Task: pick out, from 8 crystals that contain indium, one with a band gap of 0.29 eV (within 0.06 eV). The band gap comes from PBEsol runs in VASP 6.6.1, one crystal per run. The calculations used structures already relaxed with a different method, PBE.

The known values of mean atomic mass for the candidates are as follows.

```
candidate   structure  mean atomic mass (u)
Sc2InN3        I4/mmm                    41
GaInO3            R3c                    47
AlInAs2           R3m                    73
Ga3InAsPN2         Cm                    57
GaIn2Sb2As       P3m1                   103
In2CdSe4       spinel                    94
InNiAg       P6_3/mmc                    94
Al2GaInO6          Cm                    33
```

Earlier work on crystals that contain indium helps here. In those crystals, the band gap mostly falls as the mean atomic mass rises. So we pick candidates accordingly.

Our first choice is Al2GaInO6. The calculation gives 2.08 eV. The result is above the target. We move to In2CdSe4, with a higher mean atomic mass of 94 u. Its result is 0.00 eV. This is below the target. Next comes AlInAs2, whose mean atomic mass is lower: 73 u. It gives 0.29 eV. That is the crystal we wanted. It took three runs.